# The pressure at which SeC2S2N2 (Pnma) reaches a target band gap

The question here is which pressure sets the band gap of SeC2S2N2 (Pnma) to 2.26 eV, within 0.01 eV, and we answer it with r2SCAN+D3(BJ) calculations in the unnamed code. The available settings are 0, 0.5, 1 and 1.5 GPa, and no others.

The search begins at 1.5 GPa, where the result is 2.22 eV.

A first result below the target at the outermost setting leaves only one direction open. The search therefore turns to 0.5 GPa and finds 2.30 eV.

Drawing a straight line through the last two results, we expect the target at about 1.00 GPa. The nearest setting, 1 GPa, yields 2.26 eV.

This is close enough to the target of 2.26 eV, which ends the search after three runs.